The question for this entry: at which share of Ga replaced by Ge does the distance to the site's neighbours of Ga7Sb4As3 (Cm) reach 2.5608 Å, within 0.0006 Å? We answer it with PET-MAD-S 1.6 calculations in UPET. The setup allows runs at 0, 3.57, 7.14 and 14.29 % and at nothing in between.

Our first setting is 0 %. It gives 2.5433 Å. With the first run at an end of the range and its value too low, there is just one side left to search. Next in line is 7.14 %, giving 2.5612 Å. The result lies within the tolerance, and we stop the search at this point. By interpolation between the runs, 2.5608 Å exactly corresponds to about 6.98 %.